We want the biaxial strain in the (001) plane at which Ca2HfMnBi4 (P-4m2) has a density of 8.786 g/cm³. A deviation of up to 0.010 g/cm³ is acceptable. The calculations use PBEsol in VASP 6.6.1. Only the settings -0.75, 0, +0.75 and +1.5 % are open to us.

The search starts at 0 %, which gives 8.873 g/cm³.
So far the value is too high. We know that stretching a crystal usually lowers its density. The search therefore moves to +1.5 %. The result is 8.750 g/cm³.
Fitting a straight line to the last two runs gives about +1.06 %. So the next run is at +0.75 %. It gives 8.809 g/cm³.
The target, 8.786 g/cm³, falls between the results for +0.75 % and +1.5 %. These two settings are neighbours. Neither run comes within the tolerance. +0.75 % is closest, with 8.809 g/cm³. Linear interpolation puts the target at about +1.04 %.